Problem: which of the 13 crystals of space group P2_1/m has a density of 4.85 g/cm³, to within 0.30 g/cm³? The density is calculated with LDA in SIESTA 5.4.2, one candidate at a time.

The table gives the known mean atomic mass of each candidate.

| candidate | mean atomic mass (u) |
|---|---|
| TiSeS | 53 |
| NbPtSe4 | 101 |
| NiPdSi2 | 55 |
| Pd3Ir | 128 |
| ZnSnO2 | 54 |
| TiSnSe4 | 80 |
| ZrHfO4 | 56 |
| ZrHfS4 | 66 |
| PtIrSi2 | 111 |
| PdPtSi2 | 89 |
| ZrHfSe4 | 98 |
| TiPtSe4 | 93 |
| WMoSe4 | 99 |

Among crystals of space group P2_1/m, a higher mean atomic mass has mostly gone with a higher density in earlier results, and we use this to choose.

We begin with TiSnSe4, which gives 5.75 g/cm³. Since the value exceeds the target, we choose a lower mean atomic mass: ZrHfS4 (66 u), which gives 5.84 g/cm³. ZrHfS4 does not follow the rule of thumb: its result lies further from the target. Other factors besides the mean atomic mass matter, and we continue. Since the value exceeds the target, we choose a lower mean atomic mass: ZrHfO4 (56 u), which gives 8.61 g/cm³. Against expectation, ZrHfO4 moved away from the target. The mean atomic mass is therefore not decisive on its own. The search continues. Since the value exceeds the target, we choose a lower mean atomic mass: TiSeS (53 u), which gives 4.68 g/cm³. That is close enough to the target, so this crystal is the answer.